Runs with PBE in VASP 6.6.1 determine at which biaxial strain in its plane the mean nearest-neighbour distance of MoSnS4 (single layer) equals 2.455 Å, within 0.001 Å. The available runs cover -1, 0, +1 and +2 % and no other settings.

The first run, at 0 %, gives 2.459 Å.

The current result is too high, and stretching a crystal usually moves its atoms apart. The next run therefore uses -1 % and yields 2.455 Å.

The target of 2.455 Å is met within the tolerance, so no further run is needed.